Picking one of the crystals that contain oxygen by its maximum zone-centre phonon frequency without LO shift

Among 14 crystals that contain oxygen, we look for a maximum zone-centre phonon frequency without LO shift of 584.22 cm⁻¹. Anything within 20.00 cm⁻¹ will do. The maximum zone-centre phonon frequency without LO shift comes from RPBE calculations in SIESTA, done for one candidate after another. Before we start, here is the mean nearest-neighbour distance of each candidate, taken from earlier calculations.

| candidate | mean nearest-neighbour distance (Å) |
|---|---|
| HfPbO3 (cubic perovskite) | 2.2672 |
| TiO2 (I4_1/amd) | 1.9619 |
| TaVO4 (P2_1/c) | 2.0019 |
| KAsO2 (R-3m) | 2.4048 |
| ZnO (P4_2/mnm) | 1.9952 |
| HfSiO4 (F-43m) | 1.6961 |
| Li2PdO2 (Immm) | 2.0055 |
| ScGaCu2O4 (P-3m1) | 1.9420 |
| RuO2 (rutile) | 1.9726 |
| IrO2 (rutile) | 1.9859 |
| BaTiO3 (cubic perovskite) | 2.1960 |
| GaInCu2O4 (P-3m1) | 1.9595 |
| Sc3AlO6 (R3) | 2.0032 |
| Ta2O5 (Cmmm) | 1.9541 |

Among crystals that contain oxygen, a larger mean nearest-neighbour distance mostly goes with a lower maximum zone-centre phonon frequency without LO shift. This guides our choice.

We start with ScGaCu2O4. The result is 681.00 cm⁻¹.

Since the value exceeds the target, the next candidate should have a larger mean nearest-neighbour distance. This is Li2PdO2, at 2.0055 Å, which yields 584.37 cm⁻¹.

This crystal meets the target, 584.22 cm⁻¹, and we stop after two runs.